Picking from films with (110) faces by electron affinity

The question now is which of 10 films with (110) faces has an electron affinity of 3.4 eV, to within 0.1 eV. I calculate the electron affinity with PBE in Quantum ESPRESSO, one candidate at a time.

From earlier calculations I already know the band gap of each candidate:

| candidate | crystal structure | film | band gap (eV) |
|---|---|---|---|
| AlN(110) | zinc blende | 12.4 Å | 2.67 |
| SiC(110) | zinc blende | 13.9 Å, H-capped | 1.69 |
| TiSnSe4(110) | Imma | 5.3 Å | 0.47 |
| CsI(110) | CsCl type | 16.5 Å | 3.35 |
| Mg3Zn2O5(110) | I4/mmm | 6.4 Å | 2.10 |
| InAs(110) | – | 13 Å, As at the surface | 0.48 |
| SiS2(110) | I-42d | 8.0 Å | 2.37 |
| Y2Si2O7(110) | C2/m | 16.3 Å | 4.27 |
| GaCuSe2(110) | I-42d | 6.0 Å | 0.78 |
| CdF2(110) | fluorite | 5.8 Å | 2.63 |

I rely on a pattern seen earlier for films with (110) faces: those with a larger band gap mostly show a smaller electron affinity.

The first candidate is InAs(110). It gives 4.4 eV.

Too high, then. I move to SiC(110), whose band gap is larger at 1.69 eV, and get 3.4 eV.

This is near enough to 3.4 eV, and I take this crystal as the one sought.